This section determines the biaxial strain in the (0001) plane for which the minimum direct gap of LiAlO2 (R-3m) is 6.170 eV within 0.050 eV. All runs use PBEsol in VASP 6.6.1. Runs are available at -2.4, -1.2, 0, +1.2 and +2.4 % and at no intermediate or further settings.

The first calculation is done at 0 % and gives 6.500 eV. Because the value is too high and one point does not give the direction, the next run is at +2.4 %. The result is 5.840 eV. From the last two runs, a linear estimate gives roughly +1.2 %. The next run is therefore at +1.2 %, the nearest possible setting, and gives 6.187 eV. This is within the tolerance, so the search ends after three runs.